A maximum atomic spin moment target and a screen of crystals that contain tellurium

The question is which of 9 crystals that contain tellurium has a maximum atomic spin moment of 3.7 μB, within 0.1 μB. The maximum atomic spin moment is calculated with LDA in CP2K, one candidate at a time. All calculations start from structures already relaxed with PBEsol. From earlier calculations, the density of states near the Fermi level of each candidate is already known:

```
candidate,structure,DOS within 0.2 eV of the Fermi level (states/eV per atom)
VAgTe2,R-3m,0.91
ZnCrTe2,R-3m,0.45
MnHgTeSe,P3m1,0.11
GaIn2FeTe6,P-6m2,0.87
MnTe,NiAs type,0.30
Cr2TeSe,Amm2,0.68
MnCrTe2,P-3m1,0.62
Cr2SbTe,P-6m2,0.59
Cr2Te3,R-3,0.33
```

The choice is guided by a trend seen in earlier results for crystals that contain tellurium: a higher density of states near the Fermi level mostly goes with a smaller maximum atomic spin moment. The first candidate is VAgTe2, and its maximum atomic spin moment comes out as 2.5 μB. That is too low, so a crystal with a lower density of states near the Fermi level comes next: MnCrTe2, whose density of states near the Fermi level is 0.62 states/eV per atom. It gives 4.0 μB. A straight line through the last two results puts the target at a density of states near the Fermi level of about 0.68 states/eV per atom. Of those left, Cr2TeSe comes nearest (0.68 states/eV per atom), and it gives 3.6 μB. This crystal matches 3.7 μB within tolerance, which ends the search.